Using Quantum ESPRESSO with PBEsol, a series of runs is made to locate the strain along [100] under uniaxial stress at which the longitudinal speed of sound of SiO2 (rutile) matches 11.497 km/s to within 0.010 km/s. The set of permitted settings is limited to -1, 0, +1 and +2 %, and any run must use one of these.

A first calculation at 0 % returns 11.669 km/s. Too high so far. A second run, needed to establish the direction, is made at +1 % and returns 11.583 km/s. A straight line through the last two runs reaches the target at about +2.0 %. The nearest available setting is +2 %, which gives 11.492 km/s. The result is within tolerance, which concludes the search.